The mean nearest-neighbour distance of NbAsP (Cm) was calculated with UPET at the PET-MAD-S 1.6 level for several values of the share of Nb replaced by Ta, until a value of 2.522 Å was reached within 0.001 Å. Only the settings 0, 25, 50, 75 and 100 % could be sampled in the calculations.

A value of 2.527 Å resulted from the initial run at 0 %.

The first run sat at the edge of the available settings and exceeded the target. The search therefore moved inward to 50 %, where the result was 2.522 Å. The deviation from the target of 2.522 Å is smaller than the tolerance, and the search was stopped at this point.